Our question: at what number of layers does the effective electron mass of BN (Fmm2) reach 0.417 mₑ, within 0.004 mₑ? We answer it with rev-vdW-DF2 calculations in VASP. Keep in mind that we cannot pick any setting we like. Runs exist for 1, 2, 3 and 4 layers and nothing else.

Run one, at 2 layers, gives 0.449 mₑ. That is too high. One run does not tell us which way to go. So we make a second run, at 3 layers. It gives 0.427 mₑ.

Right direction, too small a step. We continue to 4 layers. There the value is 0.417 mₑ. This is close enough to the target of 0.417 mₑ. We stop here.

Below, each run appears once, in the order in which it was made.

\begin{tabular}{lr}
\hline
layers & electron mass (mₑ) \\
\hline
2 & 0.449 \\
3 & 0.427 \\
4 & 0.417 \\
\hline
\end{tabular}